# A search for a given mean nearest-neighbour distance among crystals of three elements

We search 15 crystals of three elements for a mean nearest-neighbour distance of 2.4498 Å, within 0.0300 Å, using LDA calculations in SIESTA 5.4.2, one candidate after another.

For every candidate, the mean atomic mass is already available:

\begin{tabular}{lr}
\hline
candidate & mean atomic mass (u) \\
\hline
TaPtSe4 (C2/m) & 115.3 \\
CoNi2Pd (P2/m) & 70.7 \\
FeNi2Pd (R3m) & 69.9 \\
GaInAs2 (P4/mmm) & 83.6 \\
HfSn2O6 (I4/mmm) & 56.9 \\
Mg3AsP (Pmm2) & 35.8 \\
TiSnSe4 (C2/m) & 80.4 \\
HfSiC2 (Pmm2) & 57.6 \\
LiIn2Rh (Heusler) & 84.9 \\
Sn2SeS (Amm2) & 87.1 \\
Ca4SeO3 (Pm-3m) & 35.9 \\
MgIn2Se4 (spinel) & 81.4 \\
TaW3Se8 (Imm2) & 113.7 \\
Cr3Ru3P2 (Pm) & 65.1 \\
Al2Ge2O5 (P-3m1) & 31.0 \\
\hline
\end{tabular}

The choice is guided by earlier results for crystals of three elements, where a larger mean nearest-neighbour distance is mostly found together with a higher mean atomic mass. As a first candidate, HfSn2O6 gives 2.1850 Å. The result is too low, so the search moves to a higher mean atomic mass. For MgIn2Se4, with 81.4 u, the value is 2.6254 Å. The last two results, joined by a straight line, point to a mean atomic mass of about 71.6 u. Of those left, CoNi2Pd with 70.7 u is nearest. It yields 2.5029 Å. A straight line through the last two results puts the target at a mean atomic mass of about 66.1 u. Among the candidates left, Cr3Ru3P2 comes nearest (65.1 u), and it gives 2.3198 Å. Taking a straight line through the last two points, the target falls at a mean atomic mass of about 69.1 u. Nearest among the rest is FeNi2Pd at 69.9 u, giving 2.4570 Å. The search among the candidates therefore ends with this crystal, whose result lies within the tolerance.